Setting the volume per atom of BaCoO2 (P3_121) by varying the share of Ba replaced by Sr

Our question concerns BaCoO2 (P3_121): which share of Ba replaced by Sr yields a volume per atom of 13.671 Å³ within 0.070 Å³? We proceed by running LDA calculations in the unnamed code. Calculations are available only at 0, 33.3, 66.7 and 100 %, so the answer has to be one of these settings.

A first calculation at 0 % yields 15.150 Å³.

The first run used a setting at the end of the available range, and its result was too high. Only settings on one side therefore remain, and the next to try is 66.7 %, which gives 14.172 Å³.

The step helped but was too small, so we continue to 100 % and find 13.681 Å³.

That is close enough to 13.671 Å³, and the search stops after three runs.